The question was at which share of S replaced by Se the volume per atom of MgS (rock salt) reaches 20.2 Å³, to within 0.2 Å³. I've tried to answer it with PBE calculations in VASP 6.6.1. The set-up only allows runs at 0, 50, 75 and 100 %, so I can't check any intermediate values.

I started at 0 %, which gave 17.8 Å³. The opening run took the setting at one limit of the range and fell short. Every remaining candidate therefore lay on one side, and 75 % came next, giving 20.1 Å³. That falls within the tolerance, so no further runs were needed.